This search covers 11 films that contain cadmium. The goal is an ionisation energy of 6.63 eV, within 0.03 eV. Candidates are calculated one at a time with PBE0@PBE in GPAW 26.7.0. The crystal structures were relaxed beforehand with PBE.

The band gap of each candidate was calculated earlier. The next table gives these values.

```
candidate,crystal structure,film,band gap (eV)
ZnCd2Te2S(010),Cm,4.4 Å,3.663
MgCdTe2(11-20),R3m,13.9 Å,3.030
CdF2(111),fluorite,9.5 Å,5.896
CdHgS2(11-20),R3m,6.3 Å,2.813
Tl2CdSnTe4(100),I-42m,4.3 Å,1.873
Cd2TeS(11-20),R3m,8.9 Å,2.754
Zn2CdSe3(010),Imm2,12.5 Å,2.880
ZrCdSeC(11-20),P3m1,4.0 Å,2.864
ZnCd3Te2Se2(11-20),P3m1,11.1 Å,2.584
CdTe(110),zinc blende,4.7 Å,3.356
CdSe2(001),Pa-3,6.7 Å,2.244
```

Among films that contain cadmium, a larger band gap mostly goes with a higher ionisation energy. This is known from earlier results. It guides the choice of candidates.

CdSe2(001) is calculated first. Its ionisation energy is 5.95 eV. The last result is too low. We therefore try CdHgS2(11-20), whose band gap of 2.813 eV is larger. This gives 6.76 eV. By a straight line through the last two results, we need a band gap of about 2.722 eV. Cd2TeS(11-20) has 2.754 eV, the nearest value left. Its result is 6.43 eV. Look at the range of band gap that the search points to. It runs from 2.754 eV to 2.813 eV. This range follows from the results so far and from the rule that guided the search. None of the remaining candidates lies in it. Of all crystals tried in the three runs, CdHgS2(11-20) came nearest, at 6.76 eV. So the search ends without finding the wanted crystal.